For LiGaS2 (P-3m1), we search for the biaxial strain in the (0001) plane that gives a strain normal to the plane of -0.8 %, within 0.1 %. Each run uses PET-OMAD-S+D3(BJ) in UPET 0.3.1. We pick the answer from -3, -1.5, +1.5 and +3 %, because those are the only settings we can run.

Starting at -3 %, we obtain 0.9 %. With the value too high, we turn to +1.5 %, because a crystal that is stretched in a plane usually gets thinner across it. This run gives -0.8 %. The result falls within the tolerance, and we stop after two runs.